**Picking a crystal by its Fermi velocity from crystals that contain iron**

The task is to find, among 11 crystals that contain iron, a crystal whose Fermi velocity is 2.825 ×10⁵ m/s within 0.080 ×10⁵ m/s. I run PBE in FLEUR for one candidate after another. The crystal structures come from an earlier relaxation with PBEsol.

Below is the mean atomic mass of all candidates, known before the search.

```
candidate	mean atomic mass (u)
FeCo2Si (Heusler)	50.45
InFeAgPd (F-43m)	96.24
Fe2TeSe (P-6m2)	79.57
FeNiPtIr (P2/m)	125.46
FeCoNi (P3m1)	57.82
Fe2Ni (CdI2 type)	56.79
FeNiSe2 (P-3m1)	68.12
ZnFeO2 (P4/mmm)	38.31
FeCo (WC type)	57.39
Fe2NiPt (Pmmm)	91.37
Fe2NiRu (P4/mmm)	67.86
```

Among crystals that contain iron, earlier results show that a higher mean atomic mass mostly comes with a higher Fermi velocity. So I use the mean atomic mass to decide which candidate to try.

I start with InFeAgPd. The calculation gives 4.368 ×10⁵ m/s. The result is above the target. I therefore choose FeCo2Si, with a lower mean atomic mass of 50.45 u, and get 2.831 ×10⁵ m/s. So this crystal is the one I wanted, and I stop here.